For SiO2 (P3_221), the strain along [1-100] under uniaxial stress is sought at which the volume per atom equals 12.767 Å³ to within 0.010 Å³. The calculations employ rigid-ion Morse and were run in LAMMPS 22 Jul 2025. Only the settings 0, +1, +2 and +3 % are open to calculation in the present work.

The initial run was made at +2 % and produced 12.859 Å³. Because stretching a crystal usually gives it more volume, a value that is too high indicates which side of the range to pursue. The run at 0 % was chosen on that basis and yields 12.674 Å³.

A straight line through the last two runs reaches the target at about +1.0 %. The nearest available setting is +1 %, which gave 12.766 Å³. The search is therefore complete, having required three runs in total.